**Finding a target lattice parameter c for Zr (hcp) by varying the pressure**

Our question is simple to state: what pressure brings the lattice parameter c of Zr (hcp) to 5.11 Å, to within 0.01 Å? Calculations with optB86b-vdW in VASP will tell us. Runs are available at 0, 2, 4 and 6 GPa and at no other settings.

Our starting point is 0 GPa, which gives 5.14 Å. The result is too high, and pressure usually shortens the lattice parameters. Following that, we choose 2 GPa for the next run and obtain 5.11 Å. That is within the tolerance, and no further runs are needed.